Target band gap on the k-point mesh: a search across crystals of space group C2/m that contain fluorine

This section describes how I searched 12 crystals of space group C2/m that contain fluorine for a band gap on the k-point mesh of 0.9 eV (within 0.1 eV), computing the band gap on the k-point mesh for each candidate in turn with PBE+U in VASP. A gap below 0.1 eV counts as zero.

For reference, the candidates and their formation energy, known from earlier calculations, are:

| candidate | formation energy (eV/atom) |
|---|---|
| RbKVF5 | -3.20 |
| CsKVF5 | -3.19 |
| KNaMnF5 | -2.94 |
| Ba2Mn3F10 | -3.45 |
| Cs2TiFe3F12 | -3.07 |
| Mn4Sn2O9F2 | -1.81 |
| NaVOF3 | -2.92 |
| LiHf2NiF11 | -3.71 |
| K2Fe3SnF12 | -2.77 |
| KZr2FeF11 | -3.70 |
| Li3Mn3O4F4 | -2.56 |
| Li2CrO2F | -2.67 |

In earlier results for crystals of space group C2/m that contain fluorine, the ones whose formation energy is higher mostly have a band gap on the k-point mesh that is smaller. This trend, which I apply only within crystals of space group C2/m that contain fluorine, guided the choice.

The band gap on the k-point mesh of K2Fe3SnF12, the first candidate, is 2.0 eV. Since the result exceeds the target, the next candidate has a higher formation energy. I took Li2CrO2F (-2.67 eV/atom) and obtained 3.5 eV. Against the rule of thumb, Li2CrO2F moved the result away from the target. The formation energy evidently does not determine the outcome alone, and the search continued. To bring the result down, I turned to Mn4Sn2O9F2, which has a higher formation energy of -1.81 eV/atom. Its result is 0.0 eV. Since the result falls short of the target, the next candidate has a lower formation energy. I took Li3Mn3O4F4 (-2.56 eV/atom) and obtained 0.9 eV. With this result, the crystal meets the target value 0.9 eV, and no further candidates were needed.